We determine the pressure for which the volume per atom of WPb3O6 (Fm-3m) equals 15.004 Å³ within 0.030 Å³, and we do so by running LDA calculations in SIESTA 5.4.2. Our runs are limited to the settings 0, 1.5, 3 and 6 GPa.

The search starts at 0 GPa, where the result is 15.345 Å³. So far the result is too high. We know that pressure lowers the volume per atom. This points to 3 GPa, which yields 15.015 Å³. The result falls within the tolerance, so no further run is needed.